# Finding a wanted formation energy among crystals that contain oxygen

Calculations with LDA in CP2K are run on 15 crystals that contain oxygen, one after the other, until one has a formation energy of -1.96 eV/atom within 0.09 eV/atom.

The table below lists the mean nearest-neighbour distance of each candidate from earlier calculations.

| candidate | structure | mean nearest-neighbour distance (Å) |
|---|---|---|
| RbKPb2O3 | R-3m | 2.364 |
| Cd2Ag3BiO6 | C2/m | 2.085 |
| CdSnH2O4 | Pm | 1.427 |
| Ca3ZnO4 | Imm2 | 2.137 |
| SnPbO3 | P4mm | 2.099 |
| MgSnO2 | I4mm | 2.051 |
| LaAl2BiO6 | P4/nbm | 2.003 |
| TiSnO4 | P6_3mc | 1.801 |
| Bi4NClO4 | C2/m | 2.302 |
| TiO2 | P3_121 | 1.792 |
| Mg2SiO4 | I4/mmm | 1.802 |
| SiGeSn6O16 | Immm | 1.919 |
| Zn5CdO6 | P3m1 | 1.963 |
| ZrMn2SnO6 | R3 | 2.033 |
| Zn2AlAgS3O | Cm | 2.074 |

The choice is guided by earlier results for crystals that contain oxygen. In these, the formation energy is mostly higher where the mean nearest-neighbour distance is larger.

We start with Bi4NClO4, which gives -0.82 eV/atom. The value is above the target, so we pick a smaller mean nearest-neighbour distance. Zn5CdO6 has 1.963 Å and gives -1.53 eV/atom. A straight line through the last two results puts the target at a mean nearest-neighbour distance of about 1.758 Å. Of those left, TiO2 is nearest, with 1.792 Å. It gives -3.17 eV/atom. Drawing a straight line through the last two results gives a mean nearest-neighbour distance near 1.918 Å. Next is SiGeSn6O16, with 1.919 Å. It gives -1.98 eV/atom. This meets the target of -1.96 eV/atom. The search ends here.